The share of Si replaced by C that gives SiO2 (P6_222) a chosen lattice parameter c

For SiO2 (P6_222), the lattice parameter c depends on share of Si replaced by C. The aim is a value of 4.6628 Å, within 0.0500 Å. The calculations are done with PBEsol in GPAW 26.7.0. The settings at which a calculation may be performed are restricted to 0, 33.3, 66.7 and 100 %.

The first run is at 33.3 %. It gives 5.2722 Å.

Too high so far. One point cannot show the trend. The next run is at 100 %, and it gives 4.6346 Å.

The target is 4.6628 Å, and this is within the tolerance. We stop here.

The runs can be interpolated. They place the exact value of 4.6628 Å near 97.0 %.